## The formation energy of crystals that contain yttrium and a search for a set value

We look for a crystal among 13 crystals that contain yttrium with a formation energy of -3.2578 eV/atom. A result within 0.1000 eV/atom counts. Each candidate is calculated on its own with PBE in VASP. For each candidate, the mean atomic mass is known in advance. The values are listed here.

```
candidate   structure  mean atomic mass (u)
PrYCo2Si2    P6_3/mmc                    67
Y3Fe3SiGe2   P6_3/mmc                    68
YCd4SbSO3        P4mm                    74
Y2Zr3Al3         Amm2                    67
YScSi2O7         C2/c                    27
Y4Fe3Bi8        P-4m2                   146
YAl2BiO6        I-42m                    45
Y2ScInN4          R3m                    49
Y2Ni12P7          P-6                    52
NdYCr6            R3m                    68
LaYTaNbO8          P2                    52
Y2Sc2InN5      I4/mmm                    45
YMn6Ge5Sn       P-6m2                    69
```

I used a trend from earlier results for crystals that contain yttrium. In these, a higher mean atomic mass mostly comes with a higher formation energy.

The first candidate is Y2ScInN4. Its formation energy comes out as -1.2344 eV/atom.

That value is too high. We move to a lower mean atomic mass and take YAl2BiO6, whose mean atomic mass is 45 u. The result is -2.6642 eV/atom.

This is too high. So we pick a crystal with a lower mean atomic mass: YScSi2O7, with 27 u. It gives -3.1974 eV/atom.

This result is within the tolerance, so the search is over. This is the crystal we wanted.